## Screening crystals of space group Cm that contain oxygen for a target band gap

From a set of 16 crystals of space group Cm that contain oxygen, a crystal with a band gap of 3.937 eV is sought, with a tolerance of 0.100 eV. The band gap is computed for one candidate at a time using PBE in Quantum ESPRESSO. For all candidates, the formation energy has already been calculated. The values are collected below.

```
candidate     formation energy (eV/atom)
Ga2SiGeO7                         -1.974
Rb6AlInO6                         -1.593
LuScAlGaO6                        -2.893
HfSiN2O                           -1.776
MgZn2Cd2CoO6                      -1.315
LiAgN2O4                          -0.518
Zn5CdO6                           -1.328
Lu3GaO6                           -3.094
La3YO6                            -3.403
Zn3Ga2GeO8                        -1.532
NaAgN2O4                          -0.515
ZnGeSn2O4                         -1.162
SrCaSnPbO6                        -1.941
MgZn6O7                           -1.583
KAgN2O4                           -0.553
MgZn3Cd3O7                        -1.379
```

Previous calculations on crystals of space group Cm that contain oxygen show a tendency for the band gap to be smaller when the formation energy is higher. This tendency informs the choice of the next candidate. The search begins with MgZn3Cd3O7. Its band gap is calculated to be 0.340 eV. As the result is too low, a candidate with a lower formation energy is taken next. For Lu3GaO6 (-3.094 eV/atom), the calculation gives 3.022 eV. Being below the target, this result points to a crystal with a lower formation energy. La3YO6, whose formation energy is -3.403 eV/atom, gives 3.921 eV. This crystal is therefore the one sought, and the search ends after three runs.